Which strain along a shortest lattice vector under uniaxial stress gives CdSnSe2 (single layer) a minimum direct gap of 1.61 eV, within 0.01 eV? To find out, we calculate the minimum direct gap with PBE in GPAW 26.7.0 at several settings. Only the settings 0, +0.75, +1.5 and +3 % are open to calculation, and no values in between can be tried.

Our first calculation is made at 0 %. It gives 1.68 eV. An extreme setting was used first, and it produced a value above what we want. The search can only go one way from there. The next run, with +0.75 %, gives 1.63 eV.

Right direction, not far enough. At +1.5 %, one step further, the result is 1.58 eV. Here the search cannot succeed. The target of 1.61 eV falls between the results for the adjacent settings +0.75 % and +1.5 %, and neither is within the tolerance. The nearer result belongs to +0.75 % and is 1.63 eV. A straight-line estimate puts the target at about +1.05 %.